This entry tracks a search for the pressure that brings the density of Pd (fcc) to 13.43 g/cm³, within 0.20 g/cm³, using PBEsol calculations in the unnamed code. Bear in mind that we can only look at -2, -1, 0, 3, 7, 15, 30, 50, 75 and 100 GPa, since those are the settings for which runs can be done here.

Starting from 0 GPa, the first result is 12.15 g/cm³. The value so far is too low. Since pressure raises the density, the next setting to try is 15 GPa, which gives 12.92 g/cm³. From the last two runs, a linear estimate places the target at about 24.9 GPa. At 30 GPa, the closest available setting, the result is 13.55 g/cm³. This is within the tolerance of the target, so the search stops here after three runs.